The aim here is to find, among 15 crystals of space group Cm, one with a maximum zone-centre phonon frequency without LO shift of 739.32 cm⁻¹ to within 20.00 cm⁻¹. Each candidate is calculated in turn using SevenNet-0 in SevenNet 0.13.0.

For reference, the following table lists the mean nearest-neighbour distance of each candidate, taken from earlier calculations.

| candidate | mean nearest-neighbour distance (Å) |
|---|---|
| Rb3TaNb2O9 | 2.1075 |
| Ga5Sb2AsP2 | 2.4583 |
| In4AsP3 | 2.5825 |
| Si10GeSn | 2.3831 |
| ZrHfNb2O8 | 2.0275 |
| Si3Sn6Pb | 2.6154 |
| Hf2TaNi2Si3 | 2.4275 |
| Si5Ge3SnC3 | 2.0520 |
| Al2Se2S | 2.3425 |
| Nb3W3C2N4 | 2.1582 |
| Hg5Se2S3 | 2.6214 |
| Al3In3Sb4As2 | 2.6457 |
| Sc3MnBC3 | 1.8986 |
| HfGeSn2O8 | 1.9941 |
| ZnIn4SiN6 | 1.9670 |

Earlier results for crystals of space group Cm show that those with a larger mean nearest-neighbour distance mostly have a lower maximum zone-centre phonon frequency without LO shift, which helps guide the choice here.

1. First up is Nb3W3C2N4, which gives 644.60 cm⁻¹.
2. With the result below the target, we try Si5Ge3SnC3, whose mean nearest-neighbour distance of 2.0520 Å is smaller. Its result is 725.71 cm⁻¹.

That makes it the crystal the search was after, and it ends after two runs.